The band gap of 15 crystals that contain sulfur is calculated one by one with revPBE in ABINIT until one comes within 0.100 eV of 2.468 eV. All structures used here had first been relaxed with PBEsol.

The following table lists the candidates and their mean atomic masses, which are already known.

| candidate | structure | mean atomic mass (u) |
|---|---|---|
| Sr2CaReS6 | I4/m | 59.39 |
| AlInS3 | R3c | 47.60 |
| BaSrCaReS6 | I-4 | 64.36 |
| Cd3HgTe2SeS | Cm | 113.01 |
| Al3InS6 | R3 | 38.81 |
| Cd3HgTe3S | R3m | 119.08 |
| MgHg4S5 | I-4m2 | 98.70 |
| AlIn3S6 | R3 | 56.38 |
| Ba2CaReS6 | I4/m | 69.33 |
| Cd3HgSe3S | R3m | 100.85 |
| Al2S3 | R-3c | 30.03 |
| Al2CdS4 | spinel | 42.09 |
| Cd3HgTeSe2S | Cm | 106.93 |
| In2S3 | R-3c | 65.16 |
| MgAl2S4 | spinel | 29.50 |

Since earlier results for crystals that contain sulfur show that those with a higher mean atomic mass mostly have a smaller band gap, the mean atomic mass of each candidate offered a guide to where its band gap would lie.

Starting with Cd3HgTe3S, the calculation gives 0.409 eV.

The result is too low. Turning to a lower mean atomic mass, the next candidate is AlIn3S6 (56.38 u), which gives 1.092 eV.

With the value too low, a candidate with a lower mean atomic mass follows. MgAl2S4, whose mean atomic mass is 29.50 u, gives 2.647 eV.

The last two results, joined by a straight line, point to a mean atomic mass of about 32.59 u. Running Al2S3 (30.03 u), the nearest remaining, gives 2.524 eV.

This is the crystal sought, since its result meets the target of 2.468 eV.